## Control of volume per atom in TiAl2 (Cmmm) by strain along [010] under uniaxial stress

The aim is to find the strain along [010] under uniaxial stress at which TiAl2 (Cmmm) has a volume per atom of 16.712 Å³, within 0.009 Å³. The volume per atom is calculated with EAM in LAMMPS 22 Jul 2025. Calculations are available only at -2, -1, 0, +1 and +2 %.

The search begins at 0 %, with a result of 16.607 Å³.

Given that stretching a crystal usually gives it more volume and that the present value is too low, the next run uses +2 %. Its result is 16.707 Å³.

The result lies within the tolerance, so the search stops here.